The aim of this search is to find the share of Ge replaced by Sn at which the lattice parameter c of GeSe2 (I-42d) reaches 10.5625 Å, within 0.0500 Å. Each setting is checked by a calculation with WC in SIESTA. No runs can be made between the listed settings, which are 0, 25, 50, 75 and 100 %.

At 25 %, the starting point, the result is 10.0375 Å. This is too low, and a single run does not show which way the setting should move, so a second run follows at 0 %. It gives 9.8399 Å.

A linear estimate based on the last two runs gives about 91 %, and the run at the nearest available setting, 100 %, results in 10.8956 Å. The linear estimate from the last two runs is about 68 %. Taking the nearest available setting, 75 %, the calculation gives 10.5854 Å. The result is within the tolerance, so the workflow accepts it and stops the search.